To establish the biaxial strain in the (001) plane at which the volume per atom of Zn2SnPb (Pm) equaled 22.16 Å³ to within 0.04 Å³, a series of optB86b-vdW calculations was run in VASP. Only the settings -2, -1, 0, +1 and +2 % were available for the calculations.

At 0 %, the initial run resulted in 22.42 Å³.

The next step followed from the fact that stretching a crystal usually gives it more volume. Given that the value so far was too high, -1 % was evaluated and produced 22.18 Å³. This met the target of 22.16 Å³ within the tolerance, completing the search after two runs.